# A search among crystals of space group R-3m for a given formation energy

Which of 13 crystals of space group R-3m reaches a formation energy of -1.97 eV/atom, within 0.10 eV/atom? Each candidate is calculated in turn with PBEsol in VASP. The table below lists the mean nearest-neighbour distance of every candidate, taken from earlier calculations.

| candidate | mean nearest-neighbour distance (Å) |
|---|---|
| MgCuO2 | 2.10 |
| Ra2SrP2O8 | 1.79 |
| Fe7O8 | 2.06 |
| NbW3 | 2.76 |
| CoCuSi4 | 2.31 |
| WMo4 | 2.68 |
| AlGaAu | 2.59 |
| YScAg6 | 2.83 |
| LiAgF2 | 2.02 |
| VAgP2 | 2.48 |
| Ga2CO | 2.13 |
| Mg2ScGa3O8 | 1.99 |
| SnSb2Te2Se2 | 2.95 |

For crystals of space group R-3m, earlier results show that a larger mean nearest-neighbour distance mostly goes with a higher formation energy, and this guides the choice.

For AlGaAu, the first candidate, the formation energy comes out as -0.35 eV/atom. Too high. Moving to a smaller mean nearest-neighbour distance, the next candidate is LiAgF2 (2.02 Å), which gives -1.95 eV/atom. The crystal sought is thus found, its value meeting the target of -1.97 eV/atom within the tolerance.